Which of these 13 crystals of space group R3m reaches a maximum zone-centre phonon frequency without LO shift of 843.98 cm⁻¹? A miss of up to 20.00 cm⁻¹ is allowed. We compute the maximum zone-centre phonon frequency without LO shift of one candidate after another, using MACE-MPA-0 in MACE.

From earlier calculations we have the volume per atom of all candidates. The table lists them.

```
candidate,volume per atom (Å³)
GaInSbN,22.2
Al5P3N2,16.4
HfSi4C5,11.7
CdO,17.1
InBAsN,15.4
GaInN2,13.8
Cu4SnAs10,22.9
Zn4PbSeS4,23.4
YSc3AlN5,11.5
TaNb3P3C,14.9
HgSnCO,17.1
HfSi6C7,11.4
Al2Ga3Bi2P3,25.5
```

Among crystals of space group R3m, a larger volume per atom mostly goes with a lower maximum zone-centre phonon frequency without LO shift. We use this to choose the next candidate. Start with Al2Ga3Bi2P3. The calculated maximum zone-centre phonon frequency without LO shift is 417.10 cm⁻¹. The value falls short. We choose GaInN2 next, since its volume per atom, 13.8 Å³, is smaller. It gives 636.18 cm⁻¹. Too low. The next candidate should have a smaller volume per atom. We take YSc3AlN5 (11.5 Å³), which gives 648.96 cm⁻¹. That is too low. So we pick a crystal with a smaller volume per atom: HfSi6C7, whose volume per atom is 11.4 Å³. It gives 852.29 cm⁻¹. This crystal meets the target of 843.98 cm⁻¹. The search is complete.